# Adjusting the biaxial strain in the (100) plane to reach a required volume per atom of MnFe2Co (Cmmm)

A volume per atom of 11.59 Å³, within 0.02 Å³, is targeted for MnFe2Co (Cmmm) by varying the biaxial strain in the (100) plane. All runs were made in UPET with PET-OMat-S. Runs can only be performed at the following settings: 0, +1.5, +3 and +4.5 %.

Starting at 0 %, the result is 11.28 Å³.

The value so far is too low. Since stretching a crystal usually gives it more volume, the next run uses +1.5 %, which gives 11.44 Å³.

A linear estimate from the last two runs puts the target at about +2.9 %. The closest setting available, +3 %, was used and gives 11.60 Å³.

The target of 11.59 Å³ is thus met within tolerance, and the search stops here.